**Tuning the volume per atom of Si2GeN4 (Cc) by biaxial strain in the (001) plane**

Calculations with PET-OMat-S in UPET are used to find the biaxial strain in the (001) plane at which Si2GeN4 (Cc) attains a volume per atom of 10.27 Å³, to within 0.02 Å³. Runs can be carried out at -2.25, -1.5, -0.75 and 0 %, and at no other setting.

The opening run is made at 0 % and gives 10.37 Å³. It is known that stretching a crystal usually gives it more volume. As the result so far is too high, the search moves to -0.75 %, where the value is 10.26 Å³. The target of 10.27 Å³ is thereby met within the tolerance, and the search ends after two runs. An interpolation between the runs gives about -0.682 % for a value of precisely 10.27 Å³.